**Searching crystals of space group P-1 that contain nitrogen for a target band gap**

We calculate the band gap of 12 crystals of space group P-1 that contain nitrogen with PBE in VASP 6.6.1, one candidate at a time, until one comes within 0.10 eV of 0.43 eV.

For reference, the candidates and their formation energies from earlier calculations are:

```
candidate     formation energy (eV/atom)
Rb3Ag2AuC6N6                      -0.098
Sc8AlGaN10                        -1.602
ScInN2                            -0.754
YSc8InN10                         -1.644
Rb3AgAu2C6N6                      -0.127
HfNF                              -2.490
YScIn2N4                          -0.725
Sc8GaInN10                        -1.466
Sc2Al3GaN6                        -1.134
YAl10InN12                        -1.006
Sc2AlGaN4                         -1.173
ScAl2Ga2N5                        -0.818
```

In earlier results for crystals of space group P-1 that contain nitrogen, the band gap was mostly larger where the formation energy was higher. We use that to pick the next candidate.

First up is Rb3AgAu2C6N6. The calculation gives a band gap of 3.23 eV. Above target. Going to a lower formation energy, we calculate YSc8InN10 (-1.644 eV/atom) and get 0.46 eV. Since the value is within the tolerance, this is the crystal the search was meant to find.